This search looks for the biaxial strain in the (001) plane that brings the in-plane stress of Al8CoNi7 (Pmmm) to 1.58 GPa within 0.20 GPa. All runs use EAM in LAMMPS 22 Jul 2025. Only the settings -1, -0.5, +0.5 and +1 % were available for the runs.

At -0.5 %, the first run yields -0.77 GPa.
With the value too low, the choice of the next setting follows from the fact that more stretching needs more tensile stress. It is +1 %, with a result of 1.55 GPa.
That result lies close enough to 1.58 GPa, so no further run is needed.